# Thickness of a hydrogen-capped film with (111) faces required for a target electron affinity in Si (diamond)

For Si (diamond), runs with HSE06@PBE in GPAW were used to locate the thickness of a hydrogen-capped film with (111) faces that gives an electron affinity of 3.53 eV ± 0.02 eV. All calculations start from structures previously relaxed with PBEsol. Calculations are available only at the following settings: 6.3, 9.4, 12.6 and 15.7 Å.

The run at 15.7 Å, the first of the series, gives 3.60 eV. The search began at the end of the range of settings. That result exceeded the target, which leaves settings in only one direction. Accordingly, 12.6 Å followed, with a result of 3.54 eV. The search therefore ends, having required two runs in total.